### Control of the lattice parameter c of YTaO4 (P2/c) by way of the pressure

The aim is to find the pressure at which YTaO4 (P2/c) has a lattice parameter c of 5.3832 Å, to within 0.0030 Å. Each run uses BLYP in SIESTA 5.4.2. Runs can be performed at 0, 2.5, 5 and 7.5 GPa and at no other settings.

The first run, at 5 GPa, gives 5.3494 Å. So far the result is too low. It is known that pressure usually shortens the lattice parameters. The search therefore moves to 2.5 GPa, which gives 5.3684 Å. By a linear estimate from the two most recent runs, the target lies at about 0.6 GPa. At 0 GPa, the nearest available setting, the result is 5.3849 Å. This meets the tolerance. The search is complete.